The question for CdHg3S4 (P-43m) is this: at which share of Hg replaced by Zn does its lattice parameter a come to 5.6984 Å, within 0.0200 Å? Calculations with PBE in VASP 6.6.1 will tell us. Here the choice is limited: a run can be performed at 0, 33.3, 66.7 and 100 %, and at no other setting.

The first run, at 33.3 %, gives 5.8398 Å. The value is above the target, but from one run alone we cannot tell in which direction to go. A second run at 0 % gives 5.9849 Å. By a linear estimate from the last two runs, the target should lie at about 66 %. The run at 66.7 %, the nearest setting available, gives 5.7006 Å. The result therefore lies close enough to the target of 5.6984 Å, and we stop after three runs.

For reference, the runs discussed above are gathered in the following table in the order in which they were made.

```
share replaced (%)   a (Å)
33.3                5.8398
0                   5.9849
66.7                5.7006
```